Which of 14 crystals of space group P-3m1 that contain oxygen has a minimum direct gap of 2.860 eV, within 0.100 eV? We calculate the minimum direct gap with SCAN in VASP, one candidate at a time.

We start from the formation energy of each candidate, which earlier calculations provide. The values are collected below.

```
candidate  formation energy (eV/atom)
Sr2CaO3                         -3.10
LaLuAl2O6                       -3.49
Li2InRhO4                       -1.60
BaHfP2O8                        -3.20
LaScAl2O6                       -3.47
Li2AlRhO4                       -2.06
CsMo2BiO8                       -2.04
BaHfSb2O8                       -2.27
LaAl2BiO6                       -2.74
LuYAl2O6                        -3.62
BaHfN2O8                        -1.44
CsInMo2O8                       -2.19
BaHfAs2O8                       -2.45
Li2GaRhO4                       -1.68
```

Earlier results for crystals of space group P-3m1 that contain oxygen show that those with a higher formation energy mostly have a smaller minimum direct gap. We use this to guide the choice.

We start with LuYAl2O6. Its minimum direct gap is 4.601 eV. We need a lower result, which points to a higher formation energy. LaAl2BiO6, with -2.74 eV/atom, gives 2.813 eV. This lies within the tolerance of the target, so we have found our crystal.